The goal is a mean nearest-neighbour distance of 2.6456 Å for Ti2AlCu (Cmmm), with a tolerance of 0.0020 Å. We vary the pressure and calculate each case with PBEsol in VASP. The choice is restricted. Runs are possible at 0, 2, 4 and 6 GPa, and not at values in between.

The first run, at 6 GPa, gives 2.6141 Å. Here the result is too low. Since pressure usually brings the atoms closer together, we can tell where to look rather than guess. The next run uses 4 GPa, and it yields 2.6293 Å.

A straight line through the last two runs reaches the target at about 1.9 GPa. The nearest available setting is 2 GPa, which gives 2.6458 Å. That value is near enough to the target, so we stop after three runs.